**Search over biaxial strain in the (0001) plane for a target effective hole mass in ZrIN (R-3m)**

At which biaxial strain in the (0001) plane does the effective hole mass of ZrIN (R-3m) reach 0.63 mₑ, within 0.01 mₑ? Calculations with rev-vdW-DF2 in CP2K 2026.2 answer this. Runs are possible only at -1.5, -1, -0.5 and 0 %.

With 0 % as the starting point, the value is 0.67 mₑ. Too high: that was the outcome of the first run, made at the end of the available range. With the search now confined to one side, -0.5 % is tried next and gives 0.63 mₑ. This falls within the tolerance, so the search for 0.63 mₑ ends with two runs.